Using SIESTA and PBEsol+D3(BJ), the minimum direct gap of 8 crystals of space group R3m is calculated one candidate at a time until a value of 0.92 eV within 0.03 eV is found.

Values of mean nearest-neighbour distance from earlier calculations are available for all candidates. They are given below.

| candidate | mean nearest-neighbour distance (Å) |
|---|---|
| Ga2AsP | 2.37 |
| In2SeS | 2.59 |
| MgCd3Se2S2 | 2.53 |
| Ga2SeS | 2.40 |
| Al5SbAs4 | 2.47 |
| In5As2P3 | 2.56 |
| InBSbP | 2.19 |
| Al2SeS | 2.38 |

Among crystals of space group R3m, a larger mean nearest-neighbour distance has mostly gone with a smaller minimum direct gap in earlier results. The choice of candidate is guided by this.

A value of 1.14 eV is calculated for the first candidate, Ga2AsP.

As the last value lies above the target, Ga2SeS, with a larger mean nearest-neighbour distance of 2.40 Å, follows. It yields 1.17 eV.

A step away from the target is seen for Ga2SeS, against the rule of thumb. The mean nearest-neighbour distance is thus not all that matters. The search is resumed. A larger mean nearest-neighbour distance is sought because the last value is too high. The candidate Al5SbAs4 (2.47 Å) is taken and gives 0.90 eV.

The target of 0.92 eV is met, so this is the crystal that was looked for.